## Search among crystals of space group Amm2 for a crystal with the wanted effective hole mass

We are looking for a crystal with an effective hole mass of 0.63 mₑ, give or take 0.03 mₑ, among 14 crystals of space group Amm2. Each candidate is calculated in turn with r2SCAN, using VASP.

For each candidate, the band gap from previous calculations is listed below.

```
candidate     band gap (eV)
ZnCd3TeSe3              1.0
Sc2Al3GaN6              2.1
Zn2Cd2TeSeS2            1.1
ZrSiSn2O6               2.4
Be3CdSeS3               2.0
GaInAs2                 0.3
Al3InO4                 2.4
NaLiTaNbSe6             1.0
ScNbPb2O6               3.2
MgCd3Se4                1.4
B4AsP3                  1.3
KLaHf2O6                4.1
ZrSiPb2O6               2.8
ZrSiGe2O6               3.0
```

For crystals of space group Amm2, earlier data show a larger effective hole mass mostly accompanying a larger band gap. That trend informs which candidate comes next.

First up is ZrSiPb2O6, which gives 0.50 mₑ.

Too low. Moving to a larger band gap, we try ScNbPb2O6 (3.2 eV), which gives 0.62 mₑ.

This crystal is the one sought, and the search ends.